### On locating a prescribed minimum direct gap among crystals that contain aluminium

Among 16 crystals that contain aluminium, a crystal is sought whose minimum direct gap is 4.519 eV, to within 0.200 eV. For this purpose the minimum direct gap is calculated candidate by candidate with HSE06@PBE using GPAW. Relaxation of the crystal structures had been carried out with PBE before the present calculations were made.

The candidates are listed below together with their mean atomic mass, which is already known.

| candidate | structure | mean atomic mass (u) |
|---|---|---|
| Ca3Al2N4 | C2/c | 25.6 |
| RbAlO2 | Pna2_1 | 36.1 |
| AlGa5As2P4 | P3m1 | 54.1 |
| Al2Ga3SbN6 | Cm | 39.1 |
| AlGaSbP | Cm | 62.4 |
| AlP | wurtzite | 29.0 |
| Ga3AlN4 | Pmc2_1 | 36.5 |
| Al2GaBN4 | Pm | 23.8 |
| Al2InN3 | P3m1 | 35.1 |
| CaAl4PbSe8 | P422 | 70.5 |
| AlIn5P6 | Pm | 65.6 |
| GaAlN2 | Pmc2_1 | 31.2 |
| Al3BiSb2 | I-4m2 | 88.9 |
| AlInO3 | R3m | 38.0 |
| Mg4NbAlO8 | I-4 | 24.7 |
| NbAlO4 | I4_1/a | 30.6 |

Among crystals that contain aluminium, earlier results indicate that the minimum direct gap is mostly smaller where the mean atomic mass is higher. The candidates are selected with this in mind. For the first candidate, AlIn5P6, the calculation gives 1.443 eV. To raise the result, a crystal with a lower mean atomic mass is required, and Ca3Al2N4, with 25.6 u, is selected. It gives 3.996 eV. This result is too low, so a crystal with a lower mean atomic mass is taken next: Al2GaBN4, with a mean atomic mass of 23.8 u. It gives 4.499 eV. The target of 4.519 eV is met within the tolerance, and the search among the crystals ends here.